Finding the biaxial strain in the (001) plane at which SrHfAl6O12 (C2) reaches a target band gap

At which biaxial strain in the (001) plane does the band gap of SrHfAl6O12 (C2) reach 3.34 eV, within 0.01 eV? We answer this with PBE calculations in VASP. Only a fixed set of settings can be used. These are -1.5, -0.75, 0, +0.75 and +1.5 %.

At 0 %, the first run gives 3.37 eV. We are above the target. To find the direction, we also run at +1.5 %. This gives 3.31 eV. We draw a straight line through the last two results. It meets the target near +0.75 %. We run at +0.75 %, the closest setting, and get 3.34 eV. It is within the tolerance. So three runs were enough to reach the target.